# ScAlGa2O6 (Cm): setting the band gap with the pressure

The question here is at which pressure the band gap of ScAlGa2O6 (Cm) reaches 3.20 eV, within 0.03 eV. We answer it with LDA calculations in GPAW. Before these calculations, all structures were relaxed with PBE. The available settings are limited to 0, 2.5, 5 and 10 GPa.

At 0 GPa, the first calculation yields 2.63 eV.

The first run already used a setting at one end of the range, and its result came out too low. That leaves only the settings on one side, so the next run uses 2.5 GPa, which gives 2.79 eV.

From a straight line through the previous two runs, the estimate is about 8.9 GPa. The next run is at 10 GPa, as near to it as we can get, giving 3.19 eV.

The result falls within the tolerance, so the search is finished after three runs.